We searched for the biaxial strain in the (001) plane that brings the volume per atom of Si2GeO6 (C2) to 13.40 Å³ within 0.03 Å³, calculating each setting with PBEsol in GPAW 26.7.0. The available runs are restricted to 0, +0.8, +1.6 and +2.4 %, and intermediate settings were not computed.

The first run, at +0.8 %, gives 13.24 Å³. It is known that stretching a crystal usually gives it more volume. As the value so far is too low, the search turned to +2.4 %, where the result was 13.58 Å³. A linear estimate from the last two runs points to about +1.55 %. We used +1.6 %, as near to this as possible, and found 13.41 Å³. The result falls within the tolerance, so no further runs are needed. In total the search took three runs.

Taken together, the runs described above are shown in the table below in the sequence in which they were done.

```
strain (%)  volume per atom (Å³)
0.8                        13.24
2.4                        13.58
1.6                        13.41
```